# Searching films that contain zinc for a target ionisation energy

The task is to find which of 12 films that contain zinc has an ionisation energy of 5.023 eV, within 0.070 eV. The ionisation energy is computed with PBEsol in GPAW 26.7.0, one candidate at a time.

Previous calculations provide the band gap for every candidate:

\begin{tabular}{lrrr}
\hline
candidate & crystal structure & film & band gap (eV) \\
\hline
ZnHgSeS(11-20) & R3m & 12.2 Å & 1.0 \\
ZnCdTe2(11-20) & R3m & 8.9 Å & 1.6 \\
Zn2CdO3(110) & Cmc2\_1 & 10.1 Å & 0.8 \\
ZnSnBi2(11-20) & R3m & 4.6 Å & 0.3 \\
SrZnAsF(100) & – & 8 Å, As at the surface & 1.1 \\
MnZnSe2(11-20) & P3m1 & 6.1 Å & 0.4 \\
CaZn2Sb2(11-20) & P-3m1 & 8.8 Å & 0.7 \\
Zn2SO(010) & Cm & 15.6 Å & 1.7 \\
ZnCdSeS(11-20) & R3m & 6.1 Å & 1.8 \\
ZnInAgTe3(010) & Cm & 6.7 Å & 0.8 \\
Zn2CdSeS2(100) & I-4m2 & 5.9 Å & 1.8 \\
Zn2TeSe(11-20) & R3m & 6.2 Å & 1.6 \\
\hline
\end{tabular}

Earlier results for films that contain zinc show that those with a larger band gap mostly have a higher ionisation energy. We use this to guide the choice of the next candidate. Starting with ZnHgSeS(11-20), we obtain 5.660 eV. To bring the value down toward the target, we try a smaller band gap. MnZnSe2(11-20), at 0.4 eV, gives 5.002 eV. This crystal falls within the tolerance of the target, so the search ends with it.